The volume per atom of Ga2Ge2Te5 (P-3m1) is to be brought to 27.482 Å³, within 0.040 Å³, by adjusting the biaxial strain in the (0001) plane. Each run is an r2SCAN+rVV10 calculation in VASP 6.6.1. Only the settings 0, +1, +2 and +3 % may be used for the runs.

Starting at 0 %, one obtains 26.967 Å³. Given that stretching a crystal usually gives it more volume, a value that is too low points towards +2 %. The run at that setting gives 27.492 Å³. The result meets the target within the tolerance, and the search stops here, after two runs.